For SiO2 (P6_222), the aim was to find the biaxial strain in the (10-10) plane at which the minimum direct gap reaches 6.22 eV, to within 0.01 eV. The calculations were made with SCAN in VASP 6.6.1. Before these calculations, the structures were relaxed with r2SCAN. The calculations can only be carried out at -2, -1, 0, +1 and +2 %, so the answer is limited to these settings.

The calculation at +1 %, the first of the series, gave 6.32 eV. This value is too high. As one run does not show which way to go, I tried 0 % next, which gave 6.40 eV. On a straight line through the two latest runs, the target falls at about +2.3 %. The run at +2 %, the closest available, gave 6.22 eV. As this is within the tolerance, no further runs were needed. The search took three runs in total.